Among 14 crystals of space group C2/m, we search for one with a formation energy of -1.227 eV/atom within 0.100 eV/atom. Candidates are computed one by one using MACE-MPA-0 in MACE 0.3.16. Earlier calculations give the mean nearest-neighbour distance of each candidate, as listed below.

```
candidate,mean nearest-neighbour distance (Å)
Ti3GeO8,1.936
HfRuSn2O6,2.124
ScInO3,2.076
LiAg3Br4,2.863
CoPt,2.577
YAl5N6,2.051
Co4CuRu,2.506
Al2Ni,2.493
Al5Ga,2.851
W2MoSi6,2.610
Mg2Al3GaO8,1.868
HfTiN2,2.162
Ta3Nb2C5,2.232
Si3GeO8,1.789
```

Guided by earlier results for crystals of space group C2/m, in which a larger mean nearest-neighbour distance mostly accompanies a higher formation energy, the search picks candidates accordingly.

Starting with Mg2Al3GaO8 yields -2.874 eV/atom.

A larger mean nearest-neighbour distance is needed, and Al2Ni (2.493 Å) is calculated next, returning -0.288 eV/atom.

From a straight line through the two latest points, the target lies near a mean nearest-neighbour distance of 2.266 Å. We calculate Ta3Nb2C5, at 2.232 Å, and obtain -0.606 eV/atom.

Since the value is too high, YAl5N6 is tried next, having a smaller mean nearest-neighbour distance of 2.051 Å. It yields -1.187 eV/atom.

This crystal is the one sought, and the search ends after four runs.